We want the density of Fe3GeSn (R3m) to come to 7.98 g/cm³, give or take 0.02 g/cm³, by changing the biaxial strain in the (0001) plane. Each run is a calculation with MACE-MPA-0 in MACE 0.3.16. Only the following settings are available for runs: -2.25, -1.5, -0.75 and 0 %.

A first calculation at -2.25 % yields 8.22 g/cm³. The value so far is too high. Since stretching a crystal usually lowers its density, the next setting should be -0.75 %. The run at -0.75 % gives 8.02 g/cm³. The last step went the right way but not far enough, so we go further, to 0 %. This gives 7.93 g/cm³. Between -0.75 % and 0 %, which are adjacent settings, the result crosses the target of 7.98 g/cm³. Neither of them is within the tolerance, however. Of the two, -0.75 % comes closest with 8.02 g/cm³. Drawing a straight line between the two results, we would expect the target at about -0.42 %.